To find the pressure at which HgS (rock salt) attains a lattice parameter a of 5.456 Å, within 0.008 Å, we performed a series of PET-OMat-S calculations with UPET. Since runs are possible only at 0, 2, 4, 6 and 8 GPa, the answer is restricted to these values.

An initial calculation at 0 GPa yields 5.580 Å. It is known that pressure usually shortens the lattice parameters. As the current result was too high, this pointed to 2 GPa as the next setting, and the run there gave 5.523 Å.

A straight line through the last two results reaches the target at about 4.4 GPa. The nearest available setting is 4 GPa, which gives 5.479 Å. The direction of the last step was correct, but its size was insufficient. A run further along, at 6 GPa, gives 5.438 Å. No available setting reached the target of 5.456 Å within the tolerance. Although it lies between the results for the adjacent settings 4 GPa and 6 GPa, both miss it, with 6 GPa coming closest at 5.438 Å. A straight line between the two results would reach the target at about 5.1 GPa.